The task is to pick from 10 crystals of space group R-3m one whose volume per atom is 10.405 Å³, to within 0.400 Å³. I run LAK calculations in VASP for one candidate after another. I use the known mean atomic mass of the candidates, given in the following table.

```
candidate  mean atomic mass (u)
TiTaSi2                    71.2
Li3In2                     50.1
CoPtO2                     71.5
TiVN2                      31.7
TiTaC2                     63.2
ScGaN2                     35.7
CeSnO4                     53.8
CoPdO2                     49.3
NaLaO2                     48.5
CsPt2S3                   103.2
```

Among crystals of space group R-3m, a higher mean atomic mass has mostly gone with a larger volume per atom in earlier results, and this guides my choice.

I start with CsPt2S3, whose volume per atom comes out as 26.694 Å³. The value is too high, so the next candidate is ScGaN2, with a lower mean atomic mass of 35.7 u. It yields 10.650 Å³. This crystal meets the requirement, and the search ends.